This study seeks the pressure that brings the volume per atom of Si6Ge7Pb2C (P3m1) to 21.75 Å³, within 0.02 Å³, by means of r2SCAN calculations with the unnamed code. Runs could be performed exclusively at 0, 0.5, 1 and 1.5 GPa, and no intermediate settings were considered.

At 0 GPa, the first result is 22.03 Å³.

The current value is too high. As pressure lowers the volume per atom, the appropriate next setting is 1 GPa, for which the calculation returned 21.74 Å³.

With this result inside the tolerance, the search is complete after two runs in total.